Screening of crystals of space group P4/mmm that contain chlorine for a target band gap

Calculations with PBE in SIESTA 5.4.2 are performed on one candidate at a time to find which of 10 crystals of space group P4/mmm that contain chlorine has a band gap of 1.860 eV, within 0.200 eV.

The following table lists the candidates together with their mean nearest-neighbour distance, taken from earlier calculations.

```
candidate   mean nearest-neighbour distance (Å)
Y2PCl3                                   2.6911
K2ReCl2F4                                2.4844
Rb5ICl4                                  3.3806
K2BrCl                                   3.3816
CaMgCl4                                  2.8281
K5ICl4                                   3.2434
Cs2SrSnCl6                               3.0619
Rb2BrCl                                  3.5162
Cs5ICl4                                  3.5395
Rb2PdCl4                                 2.6314
```

Earlier results indicate that, within crystals of space group P4/mmm that contain chlorine, the band gap mostly rises with the mean nearest-neighbour distance: those with a larger mean nearest-neighbour distance have a larger band gap. The search was directed on this basis.

For Rb2BrCl, the first crystal calculated, the band gap comes out as 4.224 eV. The result lies above the target. Accordingly, Cs2SrSnCl6, whose mean nearest-neighbour distance of 3.0619 Å is smaller, is calculated next and gives 1.791 eV. The target of 1.860 eV is reached within the tolerance, and the search was completed after two runs with this crystal.